I want to find the pressure at which RbOH (P2_1/m) has a width of the top valence band of 0.67 eV, within 0.03 eV. For this I use PBEsol in the unnamed plane-wave code. I can only run the calculation at 0, 0.9, 2.1, 9 and 22.5 GPa, so I will restrict the search to these settings.

My first calculation is at 0 GPa. It gives 0.59 eV. My first run used a setting at one end of the range, and the value came out too low. That leaves settings on one side only, so I try 2.1 GPa next, which gives 0.75 eV. A straight line through the last two runs reaches the target at about 1.05 GPa. The nearest setting available is 0.9 GPa, which gives 0.67 eV. This is close enough to the target of 0.67 eV, and the search ends after three runs.